Locating a crystal with a given bulk modulus among crystals of space group I4mm

Using UPET with PET-OMat-S, we calculate the bulk modulus of 13 crystals of space group I4mm, one at a time, looking for a value of 274.2 GPa within 8.0 GPa. Earlier calculations give the volume per atom of each candidate, as listed in the table below.

```
candidate     volume per atom (Å³)
W3MoSi4Ge4                  14.514
Ti2Nb2VN5                   10.140
AlIn2SbP2                   23.682
NaRhGe3                     19.860
CoNiCu                      11.143
Ti2V2Si4As3P                14.940
Al6CuIrMo                   17.334
AlWMo                       15.702
ZrTiNbN3                    11.059
Hf2TiNb2C5                  11.636
TiCoRuSi6                   14.764
Ti3CrMoN5                    9.542
Ta4Cr3RuN4                  11.451
```

Previous work on crystals of space group I4mm shows that a larger volume per atom mostly comes with a lower bulk modulus, which gives us a sensible order in which to try the candidates.

We start with W3MoSi4Ge4. Its bulk modulus is calculated to be 184.2 GPa.

Too low. A smaller volume per atom should help, so Ti3CrMoN5 is next, with a volume per atom of 9.542 Å³. It gives 266.7 GPa.

This is the crystal we were looking for, so the search stops here.